We want to find the strain along [0001] under uniaxial stress at which GaAlAs2 (R3m) attains a minimum direct gap of 0.55 eV, to within 0.02 eV. This is done with a series of calculations using PBEsol in GPAW. The calculations, however, can only be carried out at -4.5, -3, -1.5 and 0 %, and at no other settings.

We begin at 0 %, where the calculation yields 0.82 eV. An extreme setting was used for the first run, and the value it produced is too high. This leaves settings on one side only, and the natural next step is −1.5 %. That run gives 0.72 eV.

The linear estimate based on the two most recent runs is about −4.0 %. Since −4.5 % is the nearest setting available, we calculate there and find 0.39 eV. A linear estimate from the last two runs places the target at roughly −3.0 %, so the next run is at the nearest available setting, −3 %. It gives 0.56 eV. The result is close enough to the target value of 0.55 eV to fall within the tolerance, and the search is complete after four runs.

To close this part, the table below summarizes every run in the sequence in which it was carried out.

| strain (%) | minimum direct gap (eV) |
|---|---|
| 0 | 0.82 |
| −1.5 | 0.72 |
| −4.5 | 0.39 |
| −3 | 0.56 |